Matching a desired Fermi velocity across crystals of space group R-3m

The question here is which of 9 crystals of space group R-3m has a Fermi velocity of 4.4 ×10⁵ m/s, within 0.1 ×10⁵ m/s, with the Fermi velocity calculated for one candidate at a time at the optB86b-vdW level in VASP. The crystal structures used here had previously been relaxed with PBEsol. The table below gives the mean atomic mass of each candidate, which is known beforehand.

\begin{tabular}{lr}
\hline
candidate & mean atomic mass (u) \\
\hline
NiRh & 80.80 \\
Ta2SiC & 100.50 \\
FePt3 & 160.27 \\
NaTiO2 & 25.71 \\
NaVSe2 & 57.97 \\
FeNi3 & 57.98 \\
Ba2N & 96.22 \\
FePd3 & 93.78 \\
NaNiO2 & 28.42 \\
\hline
\end{tabular}

The choice of candidates was guided by earlier results for crystals of space group R-3m, in which a higher mean atomic mass is mostly accompanied by a higher Fermi velocity.

The first calculation, for NaVSe2, returns 1.0 ×10⁵ m/s. Too low a result leads next to FePt3, whose mean atomic mass of 160.27 u is higher, and the calculation gives 4.4 ×10⁵ m/s. This value matches the target of 4.4 ×10⁵ m/s within the tolerance, so this crystal is the one sought.